**WSe2 (P6_3/mmc): reaching a set minimum direct gap by adjusting strain along [1-100] under uniaxial stress**

The question for WSe2 (P6_3/mmc) is at which strain along [1-100] under uniaxial stress its minimum direct gap reaches 1.59 eV, within 0.01 eV. I am answering it with vdW-DF-cx calculations in SIESTA 5.4.2. My runs are restricted to -1.6, -0.8, 0, +0.8 and +1.6 %.

My first calculation was at -1.6 %. The result is 1.63 eV.

Since the first value, taken at one end of the available settings, was too high, the remaining candidates all lie on a single side. Next comes -0.8 %, and it gives 1.59 eV.

This is within the tolerance, so I stopped the search after two runs.